This section searches 11 point defects in crystals that contain nitrogen for a crystal with a defect formation energy of 1.384 eV, to within 0.100 eV. Each candidate in turn is calculated in UPET 0.3.1 with PET-MAD-S 1.6. For every candidate the outward shift of the neighbours is already known from earlier calculations. The table below collects these values.

```
candidate   crystal structure                                               defect  mean outward shift of neighbours (Å)
Al5GaAs3N3               P3m1            N vacancy (site 2 of 3), cell of 47 atoms                                   0.0
ZrHfTiN3                 P3m1  N vacancy (next to 3 Hf and 3 Zr), cell of 23 atoms                                   0.0
Sc2AlInN4                Pmmm                         In vacancy, cell of 31 atoms                                   0.1
Al3InPN3                   Cm            N vacancy (site 2 of 3), cell of 23 atoms                                   0.1
TaNbN2                  P-6m2                          N vacancy, cell of 35 atoms                                   0.0
Zr4CN                    Cmmm                          C vacancy, cell of 23 atoms                                   0.0
NbN                   WC type                          N vacancy, cell of 35 atoms                                   0.0
ZrN                 NiAs type                          N vacancy, cell of 35 atoms                                   0.0
GaInAsN                   R3m                          N vacancy, cell of 27 atoms                                  -0.4
Lu2YN3                   Immm            N vacancy (site 1 of 2), cell of 29 atoms                                   0.1
Hf5N5O2                  C2/m            N vacancy (site 2 of 3), cell of 35 atoms                                   0.0
```

Among point defects in crystals that contain nitrogen, a larger outward shift of the neighbours has mostly gone together with a higher defect formation energy in earlier results, and the search makes use of this.

1. We begin with the N vacancy in Al5GaAs3N3, which gives 3.946 eV.
2. The result lies above the target. The next candidate therefore has a smaller outward shift of the neighbours, namely the N vacancy in GaInAsN at -0.4 Å, and gives 1.438 eV.

Thus the N vacancy in GaInAsN is the crystal sought, with a value of 1.438 eV, found after two runs.